## Adjusting the pressure to obtain a target Fermi velocity for Cu2NF (P-4m2)

To locate the pressure giving a Fermi velocity of 3.58 ×10⁵ m/s (within 0.01 ×10⁵ m/s) for Cu2NF (P-4m2), a series of WC calculations was run in FLEUR. All crystal structures had been relaxed with r2SCAN before these calculations. The grid of settings comprised 0, 5, 10 and 15 GPa only.

Starting at 0 GPa, we obtained 3.51 ×10⁵ m/s. The starting run was made at the end of the available range, and its value was too low. Only settings on one side were left, and 5 GPa was tried next. It gave 3.59 ×10⁵ m/s. This agreed with the target of 3.58 ×10⁵ m/s within the tolerance, and no more runs were needed after two runs.